The question was at which share of Se replaced by S the ionisation energy of GeSe (single layer) would reach 4.361 eV, within 0.010 eV. Calculations with PBE in PySCF 2.15.1 were used to answer it. The calculations started from structures that had already been relaxed with LDA. Calculations could be performed at 0, 25, 50, 75 and 100 %, and at these settings alone.

A first run was made at 25 %. It gave 4.137 eV. The value was too low. Since one run alone did not indicate the direction, a second one followed at 75 %, giving 4.238 eV. The change had been in the right direction but too small. A run further on, at 100 %, gave 4.354 eV. The result was therefore close enough to the target of 4.361 eV, and no further runs were made.